Which of 15 crystals that contain zirconium has a minimum direct gap of 4.843 eV, within 0.100 eV? To answer this, HSE06 calculations are run in the unnamed code on one candidate after another. All structures entering these calculations had previously been relaxed with r2SCAN. Each candidate's mean atomic mass is known from the outset and is listed below.

```
candidate	mean atomic mass (u)
Ba2ZrTiO6 (P4mm)	50.97
KLaZr2O6 (P4/mmm)	45.64
Ba2CaZr3O9 (P-3m1)	48.83
ZrSnPb2O6 (Fm-3m)	72.03
ZrO2 (P4_2/nmc)	41.07
ZrTiPb2O6 (Fm-3m)	64.95
Zr4HfO10 (R-3m)	46.89
Ba2ZrPbO6 (P4/mmm)	66.91
ZrSn2Pb3O9 (Cmmm)	72.95
Zr3HfO8 (C222)	48.35
ZrS2 (Pca2_1)	51.78
Ba2ZrTiO6 (P4/mmm)	50.97
Ba2ZrO4 (I4/mmm)	61.41
Zr2SiGeO8 (I-4m2)	34.26
Zr2HfTiO8 (P2/m)	44.73
```

Earlier results suggest a useful rule for crystals that contain zirconium: where the mean atomic mass is higher, the minimum direct gap is mostly smaller. The search followed this rule in choosing candidates. The search begins with Zr2SiGeO8, for which the calculation gives 6.720 eV. As this is above the target, the next candidate is Ba2ZrTiO6 (P4mm), whose mean atomic mass of 50.97 u is higher. Its calculation yields 3.979 eV. A linear estimate from the two most recent results places the target near a mean atomic mass of 45.70 u. Among the crystals left, KLaZr2O6, with 45.64 u, is closest and yields 4.813 eV. Since this lies within the tolerance, the crystal in question is the one sought, and the search stops after three runs.